This entry searches 9 crystals of space group P1 for a band gap of 0.78 eV within 0.10 eV, calculating one candidate at a time by PBEsol in VASP 6.6.1. From earlier calculations, the candidates have the volumes per atom shown here.

```
candidate,volume per atom (Å³)
MnReSb8,25.6
Ti2SiGeN4O2,14.7
Si6Ge3Sn3N16,12.3
Ta4Nb2C2N,13.5
Ta3NbO10,12.0
Al3GaIn4As4P4,24.0
Sn6Te3SeS4,27.8
ZnCd2HgS4,23.4
TaNbN,13.1
```

In earlier results for crystals of space group P1, crystals with a larger volume per atom mostly had a smaller band gap. I rely on this when picking the next candidate. For MnReSb8, the first candidate, the result is 0.00 eV. To bring the value up I take ZnCd2HgS4, whose volume per atom of 23.4 Å³ is smaller. It yields 0.74 eV. This crystal fits 0.78 eV, and it ends the search after two runs.